# Computational search for a given band gap in crystals of space group P4/nbm

The band gap of 13 crystals of space group P4/nbm is computed candidate by candidate at the PBEsol level in the unnamed plane-wave code until a value of 3.6 eV within 0.1 eV is obtained. The following table lists the candidates together with their formation energy, taken from earlier calculations.

```
candidate  formation energy (eV/atom)
YTaO4                           -3.32
LaTiAl2O6                       -2.95
LaLuAl2O6                       -3.33
LaAl2BiO6                       -2.77
NiPdB                           -0.20
BiVO4                           -1.96
SrAlGaSe4                       -1.15
SrAlGaS4                        -1.34
GaInSe2                         -0.39
SrCaRu2O6                       -1.86
CsErS4                          -1.26
CsErSe4                         -1.15
ZrGeO4                          -2.61
```

The choice of candidates is guided by earlier results for crystals of space group P4/nbm, in which those with a higher formation energy mostly show a smaller band gap.

1. For NiPdB, chosen as the starting candidate, the band gap is found to be 0.0 eV.
2. A lower formation energy is sought next because the value is too low, and ZrGeO4, with a formation energy of -2.61 eV/atom, gives 3.6 eV.

This crystal is therefore the one sought, and the search was ended after two runs.